Which of these 12 crystals of space group Cm has a band gap of 0.9 eV, within 0.1 eV? We calculate the band gap one candidate at a time, using HSE06@PBE in GPAW. All geometries come from a prior relaxation with PBEsol. The mean atomic mass of each candidate is already known:

<table>
<tr><th>candidate</th><th>mean atomic mass (u)</th></tr>
<tr><td>Cd5HgTeSe5</td><td>107.09</td></tr>
<tr><td>B5P4N</td><td>19.20</td></tr>
<tr><td>CdSnO3</td><td>55.82</td></tr>
<tr><td>BaSrZrHfO6</td><td>59.07</td></tr>
<tr><td>RbKY2Cd2As4</td><td>82.69</td></tr>
<tr><td>KAgCl2</td><td>54.47</td></tr>
<tr><td>Al3InCd2O8</td><td>39.18</td></tr>
<tr><td>Si3Ge3Sn2</td><td>67.45</td></tr>
<tr><td>Cs4Si2AsP3</td><td>75.57</td></tr>
<tr><td>Al2In3P5</td><td>55.33</td></tr>
<tr><td>Pb2Bi2Te5</td><td>163.37</td></tr>
<tr><td>Ga6SbAsP4</td><td>61.58</td></tr>
</table>

Earlier results on crystals of space group Cm are used here. In that group, the band gap is mostly smaller where the mean atomic mass is higher. First candidate: BaSrZrHfO6. Its band gap is 5.5 eV. Too high. Next is a crystal with a higher mean atomic mass: Pb2Bi2Te5, at 163.37 u. It gives 0.4 eV. Too low. We choose Cd5HgTeSe5, with a lower mean atomic mass of 107.09 u. It gives 0.9 eV. That matches the target of 0.9 eV. This is the crystal sought.